Search among cadmium-doped crystals for a given maximum gap near the Fermi level

The aim was to find which of 11 cadmium-doped crystals had a maximum gap near the Fermi level of 0.95 eV, within 0.10 eV. The maximum gap near the Fermi level was calculated with r2SCAN in the unnamed code, one candidate at a time.

The following table gives the distance to the site's neighbours of the candidates, as found in earlier calculations.

\begin{tabular}{lrrr}
\hline
candidate & crystal structure & defect & mean distance to neighbours (Å) \\
\hline
ZnHg2Te3 & C2 & Cd-doped, cell of 24 atoms & 2.7834 \\
Li2SiO3 & Cmc2\_1 & Cd-doped, cell of 36 atoms & 2.3551 \\
ScGaCu2O4 & P-3m1 & Cd-doped, cell of 32 atoms & 2.2443 \\
GaAgSe2 & I-42d & Cd-doped, cell of 40 atoms & 2.6221 \\
CaF2 & fluorite & Cd-doped, cell of 48 atoms & 2.3460 \\
NaLiAg2Cl4 & Pmm2 & Cd-doped, cell of 32 atoms & 2.8771 \\
MgGa2SiN4 & I-42m & Cd-doped, cell of 40 atoms & 2.1758 \\
Mg2ZnSe2S & Cmc2\_1 & Cd-doped, cell of 48 atoms & 2.5787 \\
ScGaO3 & Cm & Cd-doped, cell of 30 atoms & 2.3069 \\
PbTe & rock salt & Cd-doped, cell of 32 atoms & 3.1431 \\
ZnGeO3 & Pnma & Cd-doped, cell of 40 atoms & 2.2027 \\
\hline
\end{tabular}

In earlier results for cadmium-doped crystals, those with a larger distance to the site's neighbours had mostly shown a smaller maximum gap near the Fermi level. The candidates were selected on this basis.

Calculation began with Cd-doped CaF2, whose maximum gap near the Fermi level came out at 7.00 eV. The result exceeded the target, and Cd-doped PbTe, whose distance to the site's neighbours was 3.1431 Å, was chosen for its larger distance to the site's neighbours. It gave 0.72 eV. The result fell short of the target, and Cd-doped NaLiAg2Cl4, whose distance to the site's neighbours was 2.8771 Å, was chosen for its smaller distance to the site's neighbours. It gave 1.80 eV. The search was stopped at this point. Judged by the results and by the rule behind the search, the crystal sought should have had a distance to the site's neighbours from 2.8771 Å to 3.1431 Å. None of the untried candidates lay within these bounds. The closest value recorded, 0.72 eV, belonged to Cd-doped PbTe.